The question is which of 15 carbon interstitials has a defect formation energy of 2.8 eV, within 0.2 eV. I calculated the defect formation energy one candidate at a time with PBEsol in VASP 6.6.1. For each candidate, the maximum shift of a host atom is known from earlier calculations and is shown below.

| candidate | crystal structure | defect | max. shift of a host atom (Å) |
|---|---|---|---|
| TaNbCN | P3m1 | C interstitial, cell of 37 atoms | 0.09 |
| TaAl10Cu | R-3 | C interstitial, cell of 37 atoms | 0.17 |
| Al2Pt | antifluorite | C interstitial, cell of 25 atoms | 0.99 |
| PtSi | Pnma | C interstitial, cell of 33 atoms | 0.38 |
| SiC | Imm2 | C interstitial, −3% biaxial strain in the (110) plane, cell of 33 atoms | 0.65 |
| Zr2CN | P4/nmm | C interstitial, cell of 33 atoms | 0.34 |
| Ti2InC | P6_3/mmc | C interstitial, cell of 33 atoms | 0.18 |
| Nb2CN | R-3m | C interstitial, cell of 29 atoms | 1.11 |
| VB2 | P6/mmm | C interstitial, cell of 25 atoms | 0.19 |
| Hf5NbAl2C4 | P3m1 | C interstitial, cell of 37 atoms | 0.17 |
| MgCO3 | R-3c | C interstitial, cell of 31 atoms | 0.67 |
| YCdPt | I4mm | C interstitial, cell of 28 atoms | 0.34 |
| InAg3 | Cu3Au type | C interstitial, cell of 33 atoms | 0.16 |
| ZrTaN2 | P-6m2 | C interstitial, cell of 37 atoms | 0.73 |
| ZrNbN2 | Pmma | C interstitial, cell of 33 atoms | 0.66 |

For carbon interstitials, earlier results show that those with a larger maximum shift of a host atom mostly have a higher defect formation energy, so I used that to guide the choice.

1. For the C interstitial in TaAl10Cu, my first candidate, the defect formation energy is 0.9 eV.
2. The value is too low, so the C interstitial in PtSi is tried next for its larger maximum shift of a host atom of 0.38 Å. It gives 4.0 eV.
3. With the value too high, the next candidate is the C interstitial in VB2, with a smaller maximum shift of a host atom (0.19 Å). It yields 5.8 eV.
4. That result for the C interstitial in VB2 goes against the trend, so the maximum shift of a host atom alone doesn't decide it. I continued from this point. With the value too high, the next candidate is the C interstitial in Ti2InC, with a smaller maximum shift of a host atom (0.18 Å). It yields 2.7 eV.

This is the one, and the search ends here.